For Ti4AlInO2 (P-6m2), the biaxial strain in the (10-10) plane is sought at which the density equals 5.560 g/cm³ to within 0.010 g/cm³. The runs use PBE in Quantum ESPRESSO. Calculations can be done at -1.6, -0.8, 0, +0.8 and +1.6 % and at no other setting.

The first run, at 0 %, gives 5.507 g/cm³.

It is known that stretching a crystal usually lowers its density. With the current value too low, the search continues at −0.8 %, which yields 5.559 g/cm³.

This is within the tolerance, and the search ends.